At which biaxial strain in the (001) plane does the in-plane stress of KLiTe (P4/nmm) come to 0.55 GPa, within a tolerance of 0.07 GPa? This is established through calculations with PBEsol using SIESTA. The set of permitted settings comprises -2, -1, +1 and +2 % and nothing beyond these.

An initial calculation at +1 % yields 0.40 GPa.

The result so far is too low. The relation that more stretching needs more tensile stress determines the side on which the search continues, and the calculation at +2 % yields 0.73 GPa.

No available setting reproduces the target of 0.55 GPa within the tolerance. It lies between the results for the neighbouring settings +1 % and +2 %, of which +1 % comes closer, giving 0.40 GPa. A straight line through the two results reaches the target at approximately +1.5 %.